We seek the thickness of a film with (001) faces at which NbC (rock salt) has a work function of 3.648 eV, to within 0.020 eV. The answer comes from PBE calculations run in GPAW 26.7.0. The accessible settings are limited to 4.5, 6.7, 9 and 11.2 Å.

At 4.5 Å, the first calculation gives 3.311 eV.

The first run used an extreme setting, and its value was too low. Only settings on one side therefore remain. The next run uses 6.7 Å. It gives 3.504 eV.

The value moved toward the target but did not reach it. A run further along, at 9 Å, gives 3.554 eV.

The right direction is now known, but more is needed. The next run at 11.2 Å gives 3.655 eV.

With this value the target is reached within the tolerance. The search is complete.